The question addressed is at which biaxial strain in the (0001) plane the volume per atom of GaInP2 (R3m) reaches 23.24 Å³, within 0.07 Å³. This is answered by LDA calculations in GPAW 26.7.0. For this question, results can be obtained at -1.5, 0, +1.5 and +3 % only.

A first run was made at -1.5 %, giving 21.81 Å³. The value obtained so far is too low. Since stretching a crystal usually gives it more volume, the next run is made with +1.5 %, which gives 22.77 Å³. A straight line through the last two runs reaches the target at about +3.0 %. The nearest available setting, +3 %, was run next and gave 23.26 Å³. The result lies within the tolerance of the target, and no further runs are made. In total, three runs were required.